For ZrHfO4 (Pc), the biaxial strain in the (010) plane is varied until the band gap is within 0.01 eV of 3.73 eV. The runs use PBE in GPAW. Results can be obtained for 0, +0.75, +1.5 and +2.25 %, and for no setting in between or beyond.

At 0 %, the first calculation gives 3.95 eV. The first run used the setting at one end of the range. Its value was too high. Only settings on one side are left, so +1.5 % is next. It gives 3.81 eV. A straight line through the last two runs reaches the target at about +2.36 %. The nearest available setting is +2.25 %, which gives 3.73 eV. The result lies close enough to the target of 3.73 eV, so no further run is needed.